## Screening crystals that contain indium for a target estimated Vickers hardness

Which of 8 crystals that contain indium has an estimated Vickers hardness of 3.0 GPa, to within 0.4 GPa? We calculate the estimated Vickers hardness for one candidate at a time, using SevenNet-l3i5 in SevenNet 0.13.0. Earlier calculations provide the following values of the bulk modulus for the candidates.

| candidate | bulk modulus (GPa) |
|---|---|
| Al2In3As3P2 (Cm) | 58.6 |
| GaIn3As2N2 (R3m) | 74.0 |
| AlGaInN3 (P2_1) | 158.8 |
| Al2Ga3InN6 (P31m) | 167.4 |
| In6AsN5 (P31m) | 102.3 |
| In2SbP (P-4m2) | 44.4 |
| Al10GaInAs12 (Amm2) | 62.9 |
| GaInP2 (P3m1) | 59.6 |

A helpful pattern from earlier results on crystals that contain indium is that a higher bulk modulus usually comes with a higher estimated Vickers hardness. We follow it when choosing. The first candidate is Al2In3As3P2. Its estimated Vickers hardness comes out as 4.7 GPa. Since the value is too high, we look for a lower bulk modulus. In2SbP has 44.4 GPa, and its result is 3.1 GPa. This is close enough, so this crystal is our answer after two runs.